At which biaxial strain in the (010) plane does the Fermi velocity of TiTaSi2 (P-6m2) come to 5.11 ×10⁵ m/s, within 0.08 ×10⁵ m/s? Calculations with PBE, run in GPAW, are used to find out. The geometries come from an earlier relaxation with PBEsol. Results can only be obtained for -3.6, -2.4, -1.2 and 0 %.

At 0 %, the first calculation gives 6.64 ×10⁵ m/s. A value above the target from the first run, taken at an end of the range, leaves only one direction open. Next in that direction is -2.4 %, with a result of 5.42 ×10⁵ m/s.

Continuing in the same direction, the next run at -3.6 % gives 5.08 ×10⁵ m/s. That is close enough to the target of 5.11 ×10⁵ m/s, and the search stops after three runs.